The pressure is sought at which BaNaAgSnSe4 (C2) has a mean nearest-neighbour distance of 2.70 Å, within 0.01 Å, using calculations with PET-OMat-S in UPET. Runs could be performed at 0, 1, 2 and 4 GPa and at no other settings.

At 1 GPa, the first run yields 2.72 Å. It is known that pressure usually brings the atoms closer together. As the current value is too high, the next run uses 2 GPa and gives 2.70 Å. This lies within the tolerance, and the search ends after two runs.